We want to find the biaxial strain in the (0001) plane at which CaZnO2 (P3m1) has a minimum direct gap of 2.229 eV, give or take 0.009 eV. To do so, we run calculations with PBEsol in VASP 6.6.1. The calculations can only be carried out at a fixed set of settings, namely -2, -1, 0, +1 and +2 %.

At 0 %, the starting point, the result is 2.258 eV. That is too high, and a single run does not show which way to move, so a second run is made at +1 %. It gives 2.213 eV. Here the search comes up empty. The results for 0 % and +1 % lie on either side of 2.229 eV, and there is no setting between them to try. Neither is within the tolerance, though +1 % is the closer one, with 2.213 eV. Joining the two results with a straight line gives an estimate of about +0.6 %.